### A maximum zone-centre phonon frequency without LO shift to order: choosing from crystals that contain silver

My aim was a crystal with a maximum zone-centre phonon frequency without LO shift of 506.5 cm⁻¹, within 30.0 cm⁻¹, chosen from 12 crystals that contain silver. I calculated each candidate's maximum zone-centre phonon frequency without LO shift in turn with MACE-MPA-0+D3(BJ) in MACE.

For each candidate, the mean nearest-neighbour distance is known from earlier calculations. Here are the values.

```json
[
  {"candidate": "AgBiPI (R3m)", "mean nearest-neighbour distance (Å)": 2.8140},
  {"candidate": "TaNbAg2O6 (R-3)", "mean nearest-neighbour distance (Å)": 2.0828},
  {"candidate": "AgAuBr2O8 (R3m)", "mean nearest-neighbour distance (Å)": 1.7790},
  {"candidate": "AgAsH4O4 (P2/m)", "mean nearest-neighbour distance (Å)": 1.2365},
  {"candidate": "AlAgO2 (P3m1)", "mean nearest-neighbour distance (Å)": 1.9907},
  {"candidate": "SrAgPO4 (Cmcm)", "mean nearest-neighbour distance (Å)": 1.8080},
  {"candidate": "Cs2Ag2SiGeO6 (C2)", "mean nearest-neighbour distance (Å)": 1.9746},
  {"candidate": "Ag2O (Pn-3m)", "mean nearest-neighbour distance (Å)": 2.0645},
  {"candidate": "LiAgCl2 (P4/mmm)", "mean nearest-neighbour distance (Å)": 2.6838},
  {"candidate": "AlInAg2O4 (P-6m2)", "mean nearest-neighbour distance (Å)": 2.0712},
  {"candidate": "AgAuI2O8 (R3m)", "mean nearest-neighbour distance (Å)": 1.8744},
  {"candidate": "AgCl (wurtzite)", "mean nearest-neighbour distance (Å)": 2.5848}
]
```

Earlier results for crystals that contain silver show that those with a larger mean nearest-neighbour distance mostly have a lower maximum zone-centre phonon frequency without LO shift, and I used this to guide my choice.

First up is SrAgPO4, with a maximum zone-centre phonon frequency without LO shift of 1008.6 cm⁻¹.

The result is above the target, so I picked Ag2O, whose mean nearest-neighbour distance is larger at 2.0645 Å. It gives 517.8 cm⁻¹.

At 517.8 cm⁻¹, Ag2O hits the target. I needed two runs to get there.